### Screening crystals of space group Pc by band gap

Among 12 crystals of space group Pc, we want one whose band gap is 3.611 eV, within 0.100 eV. The band gap comes from LDA calculations in CP2K 2026.2, one crystal at a time. Each candidate has a known mean atomic mass. You find it in the following table.

```json
[
  {"candidate": "ZrVSe4", "mean atomic mass (u)": 76.34},
  {"candidate": "ZrTiO4", "mean atomic mass (u)": 33.85},
  {"candidate": "ScIn3N4", "mean atomic mass (u)": 55.68},
  {"candidate": "GeSeS", "mean atomic mass (u)": 61.22},
  {"candidate": "Ga4As3P", "mean atomic mass (u)": 66.83},
  {"candidate": "In4As3P", "mean atomic mass (u)": 89.38},
  {"candidate": "Zn2SiGeAs4", "mean atomic mass (u)": 66.40},
  {"candidate": "Al4As3P", "mean atomic mass (u)": 45.46},
  {"candidate": "ZnSe2C2", "mean atomic mass (u)": 49.47},
  {"candidate": "AlIn3N4", "mean atomic mass (u)": 53.43},
  {"candidate": "Zn2SiGeP4", "mean atomic mass (u)": 44.42},
  {"candidate": "Mg2SiGeN4", "mean atomic mass (u)": 25.67}
]
```

For crystals of space group Pc, earlier results show that a higher mean atomic mass mostly goes with a smaller band gap. We use this to pick the next candidate.

1. For Zn2SiGeAs4, the first candidate, the band gap is 0.636 eV.
2. The result is too low, so we go to a lower mean atomic mass. The next candidate is Mg2SiGeN4 (mean atomic mass 25.67 u). We get 3.615 eV.

So this crystal is the one we wanted. We stop.